The aim was to find the thickness of a film with (11-20) faces at which the electron affinity of MgZnSeS (P3m1) reached 3.066 eV, within 0.010 eV. Each run was an HSE06@PBE calculation in GPAW 26.7.0. Relaxed structures were taken from prior r2SCAN calculations. The settings open to the runs were limited to 4, 6, 8 and 10 Å.

The search began at 10 Å, which gave 3.184 eV.

The value from the first run, made at the edge of the available settings, was too high. This left settings on one side only. 6 Å came next and gave 3.070 eV.

That value was close enough to 3.066 eV, and the search stopped there, having taken two runs.